**Picking a crystal by electron affinity from among films with (11-20) faces**

We have 12 films with (11-20) faces, and we want the one whose electron affinity comes to 1.346 eV, give or take 0.090 eV. Each candidate gets its own r2SCAN+rVV10 calculation in VASP. One thing to keep in mind is that the structures were relaxed with r2SCAN before these calculations were done.

Here is the band gap for each candidate, known from earlier calculations:

```
candidate,crystal structure,film,band gap (eV)
Al3BiSbAs(11-20),P3m1,8.6 Å,0.96
GaBN2(11-20),P3m1,8.6 Å,2.42
MgCdSe2(11-20),R3m,10.8 Å,2.31
NaCNO(11-20),R3m,6.9 Å,5.14
Al2CO(11-20),P-6m2,8.6 Å,2.69
InBP2(11-20),R3m,7.3 Å,0.79
Ga2AsN(11-20),R3m,3.6 Å,2.36
AlBN2(11-20),P3m1,7.1 Å,2.91
CaZrNi2Sb2(11-20),R3m,8.7 Å,0.25
SiGe2C(11-20),P3m1,3.5 Å,0.19
Mg2SeS(11-20),–,"8 Å, S at the surface",3.68
CdO(11-20),wurtzite,3.6 Å,1.49
```

Among films with (11-20) faces, earlier results show that a larger band gap mostly comes with a smaller electron affinity. This guides which candidate we try next. We start with Ga2AsN(11-20), and its electron affinity comes out as 3.348 eV. The result exceeds the target. The next choice, NaCNO(11-20), has a larger band gap of 5.14 eV and gives 1.373 eV. That settles it: this is the crystal we were looking for, found after two runs.